# Searching films that contain mercury for a wanted value of electron affinity

The exercise asked which of 11 films that contain mercury had an electron affinity of 4.15 eV, within 0.03 eV. The electron affinity was calculated with PBEsol in the unnamed code, one candidate at a time.

From earlier calculations, the band gap was available for all candidates, as shown here.

| candidate | crystal structure | film | band gap (eV) |
|---|---|---|---|
| Ag2HgSiTe4(100) | I-42m | 6.3 Å | 1.0 |
| Zn4HgTe2Se3(11-20) | R3m | 6.2 Å | 1.5 |
| ZnCd3HgTe5(010) | Cm | 9.1 Å | 1.3 |
| HgZnTe2(110) | I-42d | 13.4 Å | 0.9 |
| Be2CdHgS4(11-20) | P3m1 | 9.3 Å | 1.6 |
| ZnHg4Te4Se(11-20) | R3m | 6.7 Å | 0.8 |
| MgZn2Hg2Te5(100) | I-4m2 | 6.7 Å | 0.9 |
| CdHg4S5(11-20) | R3m | 8.3 Å | 0.8 |
| Cd4HgTe4Se(100) | Imm2 | 9.1 Å | 1.2 |
| Cd3Hg2SeS4(100) | I-4m2 | 4.2 Å | 1.4 |
| Hg5Te3Se2(110) | – | 12 Å, Se at the surface | 0.2 |

The choice was guided by earlier results for films that contain mercury: among them, a larger band gap mostly came with a smaller electron affinity.

For the first candidate, Hg5Te3Se2(110), the calculation gave 4.86 eV. Being too high, the result led to the choice of Ag2HgSiTe4(100), a crystal with a larger band gap of 1.0 eV, which yielded 4.13 eV. This crystal fell within the tolerance, so the search was complete after two runs.